The question is at which share of Ca replaced by Cd the lattice parameter a of CaCN2 (R-3m) reaches 6.2476 Å, within 0.0090 Å. Calculations with rev-vdW-DF2 in CP2K answer it. No runs can be made at settings other than 0, 33.3, 66.7 and 100 %.

The first setting is 100 %. It yields 6.2057 Å. Step one took the extreme setting. The value came out too low. This leaves settings on a single side. 33.3 % is chosen next. The result is 6.3170 Å. A straight line through the last two runs reaches the target at about 75 %. The nearest available setting is 66.7 %. It gives 6.2521 Å. The condition is fulfilled. No further runs are needed.

All runs from this protocol are collected in the following table. They appear in the order of execution.

\begin{tabular}{lr}
\hline
share replaced (\%) & a (Å) \\
\hline
100 & 6.2057 \\
33.3 & 6.3170 \\
66.7 & 6.2521 \\
\hline
\end{tabular}